### Finding the pressure that gives Sn2SeS3 (Cm) the minimum direct gap I want

The aim is to locate the pressure for which the minimum direct gap of Sn2SeS3 (Cm) comes to 1.14 eV within 0.01 eV, using r2SCAN+D3(BJ) in VASP. Runs are only possible at 0, 1.5, 3 and 6 GPa, so the answer has to come from one of those settings.

Starting at 0 GPa, the calculation yields 1.18 eV. The first run used the setting at the very end of the range, and its result was too high, so the search continued with the settings on the only side left, beginning with 3 GPa. It gave 1.11 eV. Drawing a straight line through the two most recent points puts the target near 1.7 GPa, so the next run is at 1.5 GPa, the closest setting available, and it yields 1.14 eV. That is within the tolerance of the target, so the search stops here.